## Adjusting the pressure to set the density of Ca2ZrTiO6 (P4/mmm)

Calculations at the PBE level in VASP 6.6.1 were used to locate the pressure at which Ca2ZrTiO6 (P4/mmm) attains a density of 4.16 g/cm³, to within 0.01 g/cm³. Runs can be carried out only at 0, 3, 6 and 9 GPa, with no intermediate settings.

The search starts at 0 GPa with a result of 4.02 g/cm³. It is known that pressure raises the density. As the value reached so far is too low, the search moves to the side this points to, where 3 GPa gives 4.09 g/cm³. A straight line through the last two runs reaches the target at about 6.0 GPa. The nearest available setting is 6 GPa, which gives 4.16 g/cm³. With this result inside the tolerance, the search stops, having taken three runs in total.